Goal: find the strain along [110] under uniaxial stress at which the volume per atom of TiNbPb2O6 (P4/mmm) reaches 13.13 Å³, within 0.01 Å³. Calculated with PW91 in VASP. Settings are limited to -4.5, -3, -1.5 and 0 %. Other values cannot be run.

At 0 % the value is 13.15 Å³.

Value too high at this point. Stretching a crystal usually gives it more volume, so we try -1.5 % next. The run gives 13.10 Å³. Target 13.13 Å³ sits between -1.5 % and 0 %. No available setting in between. Neither result is within the tolerance. Closest: 0 %, 13.15 Å³. Straight-line estimate for the target: about -0.6 %.